# Biaxial strain in the (0001) plane required for a target mean nearest-neighbour distance in Sc2GeTe2Se2 (R3m)

Which biaxial strain in the (0001) plane brings the mean nearest-neighbour distance of Sc2GeTe2Se2 (R3m) to 2.801 Å, within 0.002 Å? rVV10 calculations in the unnamed code are made at several settings to find out. The available settings are limited to 0, +1, +2 and +3 %.

Starting at 0 % gives a value of 2.775 Å. So far the value was too low. The next setting, +2 %, lies on the side indicated by the fact that stretching a crystal usually moves its atoms apart. Its result was 2.795 Å.

A straight line through the last two runs reaches the target at about +2.6 %. The nearest available setting, +3 %, gives 2.805 Å. No available setting meets the target of 2.801 Å. The results for the neighbouring settings +2 % and +3 % bracket it, but both lie outside the tolerance. +3 % comes closest, at 2.805 Å. A straight line between the two results crosses the target near +2.6 %.